Biaxial strain in the (111) plane as a control on the volume per atom of LiH (rock salt)

At which biaxial strain in the (111) plane does the volume per atom of LiH (rock salt) reach 7.98 Å³, within 0.03 Å³? We answer this with PBE calculations in SIESTA. The calculations can be set up for the following settings and no others: -3.6, -2.4, -1.2 and 0 %.

A first run at 0 % returns 8.17 Å³. The value so far is too high. Since stretching a crystal usually gives it more volume, the next run uses −2.4 %. It gives 7.79 Å³. A straight line through the last two runs reaches the target at about −1.2 %. The nearest available setting is −1.2 %, which gives 7.98 Å³. The result lies within the tolerance, and the target of 7.98 Å³ is met after three runs.

Below, the runs described above are listed in the order they were made.

```
strain (%),volume per atom (Å³)
0,8.17
-2.4,7.79
-1.2,7.98
```